# The change in volume per atom of AgCl (rock salt) as a function of pressure, with a search for a target value

Using PBE+D3(BJ) in VASP 6.6.1, I searched for the pressure that gives AgCl (rock salt) a change in volume per atom of −3.28 %, within 0.40 %. Runs were possible only at 2, 4, 6 and 8 GPa, so the answer is limited to these settings.

I start at 4 GPa, which gives −6.44 %. As the value is too low and one run leaves the direction open, my second run is at 6 GPa, with −8.89 %. A straight line through the last two runs reaches the target at about 1.4 GPa. The nearest available setting is 2 GPa, which gives −3.55 %. This result is within the tolerance, which ends the search after three runs.

I collect the runs from this section in the following table, in chronological order.

| pressure (GPa) | change in volume (%) |
|---|---|
| 4 | −6.44 |
| 6 | −8.89 |
| 2 | −3.55 |